# A target Debye temperature among crystals of space group R-3m that contain silver

Among 12 crystals of space group R-3m that contain silver, a crystal with a Debye temperature of 385.7 K within 8.0 K is sought. The Debye temperature is calculated for one candidate at a time, with PET-OMat-S in UPET. The mean nearest-neighbour distance of each candidate is known from earlier calculations and is listed below.

| candidate | mean nearest-neighbour distance (Å) |
|---|---|
| Na3Ag3As2 | 2.7998 |
| BaAlAg2 | 2.9057 |
| Nb2AgRu3 | 2.7043 |
| Co2Ni2Ag | 2.4712 |
| NiAgRu2 | 2.5850 |
| AgPt | 2.8221 |
| AlCoAg2 | 2.7670 |
| NiCu2Ag | 2.5383 |
| SrGaAg2 | 2.8664 |
| CuAg2O2 | 2.2188 |
| Nb2Ni3Ag | 2.5947 |
| NiAg | 2.7075 |

The choice is guided by earlier results for crystals of space group R-3m that contain silver, in which a larger mean nearest-neighbour distance mostly came with a lower Debye temperature.

The first candidate is NiAg, with a calculated Debye temperature of 313.5 K. As the last value lies below the target, NiCu2Ag, with a smaller mean nearest-neighbour distance of 2.5383 Å, follows. It yields 319.4 K. With the result too low, Co2Ni2Ag is calculated next, as its mean nearest-neighbour distance of 2.4712 Å is smaller. The value obtained is 384.3 K. This result is close enough to 385.7 K, and the crystal is taken as the one sought. In total, three runs were made.